Screening crystals that contain magnesium for a specified formation energy

Out of 12 crystals that contain magnesium, I looked for one with a formation energy of -1.7365 eV/atom, within 0.0800 eV/atom. Each candidate was calculated in turn using PBE in CP2K. Values of the volume per atom from earlier calculations are available for all the candidates and are listed in the table.

\begin{tabular}{lr}
\hline
candidate & volume per atom (Å³) \\
\hline
MgPb3Se4 (R-3m) & 28.1 \\
MgZnSe2 (Cm) & 25.7 \\
MgCdPb2O6 (R3) & 13.9 \\
MgGeO3 (R-3) & 10.3 \\
MgHfCu2O4 (P-3m1) & 13.3 \\
MgAg (CsCl type) & 18.8 \\
SrMgHfTiO6 (Pmmm) & 12.8 \\
Na4MgTe2Cl2 (I4/mmm) & 26.5 \\
MgZnAl4O8 (F-43m) & 9.8 \\
MgZn2Cd3O6 (C2) & 14.6 \\
Mg2ZnO3 (P-3m1) & 10.0 \\
MgZnGe2O6 (Cm) & 11.6 \\
\hline
\end{tabular}

The choice of candidates was guided by earlier results for crystals that contain magnesium, in which a larger volume per atom is mostly accompanied by a higher formation energy. First, MgZnSe2 was calculated, and the result is -0.9422 eV/atom. As this is too high, a crystal with a smaller volume per atom was needed, and MgAg, at 18.8 Å³, gives -0.2415 eV/atom. The rule of thumb does not work for MgAg, whose result moved away from the target. The volume per atom is evidently not the whole story, and the search goes on. Since the result is too high, I moved to Mg2ZnO3, whose volume per atom is smaller at 10.0 Å³, and this gives -2.1611 eV/atom. Based on a straight line through the last two results, the volume per atom needed is about 11.9 Å³. The closest remaining candidate is MgZnGe2O6 (11.6 Å³), giving -1.7445 eV/atom. This lies close enough to the target of -1.7365 eV/atom, so the search ended with this crystal after four runs.